**Selection from crystals that contain palladium by elastic constant C11**

The question was which of 11 crystals that contain palladium has an elastic constant C11 of 147 GPa, within 7 GPa. The elastic constant C11 was calculated with PET-OMAD-S in UPET, for one candidate at a time. Earlier calculations have already provided the volume per atom of every candidate. These values are listed here:

<table>
<tr><th>candidate</th><th>structure</th><th>volume per atom (Å³)</th></tr>
<tr><td>LiPdClO6</td><td>P312</td><td>10.470</td></tr>
<tr><td>PdWGe</td><td>P-62m</td><td>14.859</td></tr>
<tr><td>PdPtSnSb</td><td>P3m1</td><td>20.104</td></tr>
<tr><td>ZnPdW6</td><td>P4/mmm</td><td>15.143</td></tr>
<tr><td>Pd2Si</td><td>P6_3/mmc</td><td>13.868</td></tr>
<tr><td>PdSb2</td><td>Pa-3</td><td>22.526</td></tr>
<tr><td>PdPt3SiGe3</td><td>I4mm</td><td>15.341</td></tr>
<tr><td>VPdGe</td><td>P4/nmm</td><td>14.397</td></tr>
<tr><td>CaPd2Si2</td><td>I4/mmm</td><td>17.009</td></tr>
<tr><td>LuPd</td><td>CsCl type</td><td>19.570</td></tr>
<tr><td>Pd2TeSe</td><td>P-6m2</td><td>19.542</td></tr>
</table>

Earlier results for crystals that contain palladium show that those with a larger volume per atom mostly have a lower elastic constant C11, and this was used to guide the choice of candidates.

The search was started with ZnPdW6, which gave 329 GPa. Too high a result was obtained, and the next candidate, PdSb2, was picked for its larger volume per atom of 22.526 Å³. Its result is 149 GPa. With this value the target of 147 GPa is reached within the tolerance, and this crystal was taken as the answer after two runs.